Finding a target density among crystals that contain aluminium

I am searching 10 crystals that contain aluminium for a density of 6.007 g/cm³, within 0.100 g/cm³, calculating one candidate at a time with SevenNet-l3i5 in SevenNet 0.13.0.

I list the known mean atomic mass of every candidate here:

```
candidate,mean atomic mass (u)
AlIn3As2P2 (Fmm2),73
AlInO3 (Cc),38
ZnAl2S4 (I-4),35
Al2O3 (C2/m),20
LaScAl2O6 (I-42m),33
NbAl4Mo (F222),49
La3AlO (Pm-3m),92
CaAl2In2 (Imm2),65
Ti2TaNbAl8Ni4 (Fmm2),51
Al4Co2NiPt (P4/mmm),60
```

Among crystals that contain aluminium, a higher mean atomic mass has mostly gone with a higher density in earlier results, so I let that guide the choice.

1. For ZnAl2S4, the first candidate, the result is 2.752 g/cm³.
2. That is too low, so next is a crystal with a higher mean atomic mass: La3AlO, at 92 u. It gives 5.975 g/cm³.

That matches 6.007 g/cm³ within tolerance, so I have my crystal.